Among 15 crystals of three elements, the one sought has a refractive index of 3.228, allowing 0.070. Its refractive index is obtained candidate by candidate with PBE in VASP 6.6.1.

Each candidate's minimum direct gap, taken from earlier calculations, is shown in the following table.

```
candidate         structure  minimum direct gap (eV)
HfSi3O8                  P2                      4.8
CaBe2As2              P-3m1                      1.4
K8SeS3                Pm-3m                      2.2
Al5As3P2                R3m                      2.0
SiGe3O8                  C2                      3.6
AlGa2P3               I-4m2                      1.8
Mg3Se2S                Imm2                      2.7
RbMgF3     cubic perovskite                      7.1
K2PtCl4              P4/mmm                      1.8
ZrSO           half-Heusler                      1.6
ZnSiO3                  R32                      3.4
NaNO3                   R3m                      2.6
ScInO3                  R3c                      2.7
Al2InN3               P-3m1                      2.7
Ca2PbO4                Pbam                      1.7
```

In earlier results for crystals of three elements, crystals whose minimum direct gap is larger mostly had a lower refractive index. The search follows this rule within the family. Starting with ZnSiO3 gives 1.980. Since the result falls short of the target, CaBe2As2 follows, its minimum direct gap being smaller at 1.4 eV. The result is 3.229. This is the crystal the search was looking for, found after two runs.